**Dependence of the density of MoS2 (P6_3/mmc) on strain along [0001] under uniaxial stress**

For MoS2 (P6_3/mmc), the aim is a density of 4.86 g/cm³ within 0.01 g/cm³, reached by varying the strain along [0001] under uniaxial stress. The runs use rev-vdW-DF2 in VASP. Runs can be carried out at 0, +0.75, +1.5 and +2.25 %, and at no other setting.

The first run, at 0 %, gives 4.97 g/cm³. The value obtained so far is too high. Since stretching a crystal usually lowers its density, the next run uses +0.75 %, which gives 4.93 g/cm³. By a linear estimate through the last two points, the target lies at about +2.06 %. The next run therefore uses +2.25 % and gives 4.86 g/cm³. This satisfies the tolerance, which concludes the search.